### The biaxial strain in the (001) plane that gives Cd2Rh (P4/mmm) a chosen maximum zone-centre phonon frequency without LO shift

The target is a maximum zone-centre phonon frequency without LO shift of 230.21 cm⁻¹ for Cd2Rh (P4/mmm), with a tolerance of 0.90 cm⁻¹. The setting varied is the biaxial strain in the (001) plane. Each run uses PBEsol in Quantum ESPRESSO. Calculations could be carried out at -0.8, 0, +0.8 and +1.6 % and at no other settings.

The first run, at 0 %, gives 228.05 cm⁻¹. This is too low. One run does not show which direction to go, so a second run is made at +1.6 %. It gives 216.54 cm⁻¹. The last step went the wrong way. The next run is at -0.8 %, on the other side. It gives 232.75 cm⁻¹. Between -0.8 % and 0 % there is no further setting to try. The target of 230.21 cm⁻¹ falls between their results, yet neither is close enough. Of the two, 0 % comes closest with 228.05 cm⁻¹. A straight line through both results crosses the target at roughly -0.37 %.